The aim was to find which of 11 crystals that contain arsenic had an effective hole mass of 0.213 mₑ, within 0.030 mₑ. The effective hole mass was calculated with r2SCAN in VASP for one candidate at a time.

The following table records the minimum direct gap of the candidates, taken from calculations made earlier.

| candidate | minimum direct gap (eV) |
|---|---|
| AlGa2InAs4 (P-4m2) | 0.9 |
| CsHgAs3O6 (R3) | 2.2 |
| Ba2Ca2BiAsS (I4mm) | 0.8 |
| Al4As3P (R3m) | 2.6 |
| Ga4InAs5 (I-4m2) | 0.6 |
| AlGa2BAs4 (Cm) | 0.9 |
| Al4SbAs2P (P-42m) | 1.0 |
| Ag6AsPS8 (Pm) | 1.1 |
| GaB2Sb2As (Imm2) | 1.4 |
| AlIn3Sb2As2 (C2) | 0.5 |
| In2BAsP2 (Imm2) | 0.9 |

The choice of candidates was guided by earlier results for crystals that contain arsenic, in which the effective hole mass was mostly larger where the minimum direct gap was larger.

1. Starting with AlIn3Sb2As2, the calculation gave 0.084 mₑ.
2. Being too low, the result led to the choice of Ba2Ca2BiAsS, a crystal with a larger minimum direct gap of 0.8 eV, which yielded 0.290 mₑ.
3. By a linear estimate from the two latest results, the target corresponds to a minimum direct gap of about 0.7 eV. The closest remaining candidate, Ga4InAs5 at 0.6 eV, yielded 0.096 mₑ.

The search ended without a match. The results so far, together with the rule that guided the search, placed the minimum direct gap of the wanted crystal between 0.6 eV and 0.8 eV, but none of the untried candidates had a minimum direct gap in that range. The closest result was that of Ba2Ca2BiAsS, at 0.290 mₑ.